To find which of 16 crystals of space group P3m1 reaches a maximum zone-centre phonon frequency without LO shift of 1123.4 cm⁻¹ within 30.0 cm⁻¹, the candidates are calculated in turn with GFN1-xTB in tblite. The mean atomic mass of each candidate is already known and is listed below.

| candidate | mean atomic mass (u) |
|---|---|
| Ga5InSbAs5 | 80.0 |
| Al2Ga4As5P | 61.5 |
| AlGa2As3 | 65.2 |
| NbWMo2Se8 | 91.7 |
| Ga5InAs6 | 76.1 |
| Al4Ga2As5N | 53.0 |
| CuAgCl2 | 60.6 |
| GaInAsP3 | 58.7 |
| Si4GeC5 | 24.5 |
| Al3In3AsP5 | 54.6 |
| In3BN4 | 51.4 |
| Al2GaIn3P6 | 54.5 |
| TiSi3C4 | 22.5 |
| GaB5PN5 | 18.7 |
| Si4SnC5 | 29.1 |
| Ga2InAs2P | 72.5 |

Among crystals of space group P3m1, a higher mean atomic mass has mostly gone with a lower maximum zone-centre phonon frequency without LO shift in earlier results. This trend guides the choice of candidates. The search begins with TiSi3C4, which gives 780.0 cm⁻¹. The result is below the target. The search therefore moves to a crystal with a lower mean atomic mass, GaB5PN5 (18.7 u), which gives 1111.8 cm⁻¹. This crystal is the one that was looked for, so the search ends here.